**Lattice parameter c of HfMoN2 (P-6m2) as a function of pressure**

The question is at which pressure the lattice parameter c of HfMoN2 (P-6m2) comes to 5.7454 Å to within 0.0030 Å. It is answered by calculations with PBEsol in VASP 6.6.1. No setting other than 0, 5, 10 and 15 GPa can be used in the runs.

Run 1, at 0 GPa, gives 5.7687 Å.

At this stage the result is too high, and pressure usually shortens the lattice parameters. Setting 10 GPa is therefore run next. It gives 5.7215 Å.

The last two runs, joined by a straight line, place the target at about 4.9 GPa. At 5 GPa, the nearest setting available, the result is 5.7442 Å.

The result agrees with the target of 5.7454 Å to within the tolerance, so the search is complete after three runs.